**Finding the strain along [010] under uniaxial stress at which Ti2Ta3C5 (C2/m) reaches a target density**

The task is to bring the density of Ti2Ta3C5 (C2/m) to 10.83 g/cm³, within 0.01 g/cm³, by changing the strain along [010] under uniaxial stress. Each run is a PBEsol calculation in GPAW. We can only run the calculation at -1.5, -0.75, 0, +0.75 and +1.5 %. No other settings are available.

The first run, at 0 %, gives 10.96 g/cm³. The last run gives a value that is too high. The next setting follows from the fact that stretching a crystal usually lowers its density. It is +1.5 %, and it gives 10.84 g/cm³. The value matches 10.83 g/cm³ within the tolerance, and no further run is needed.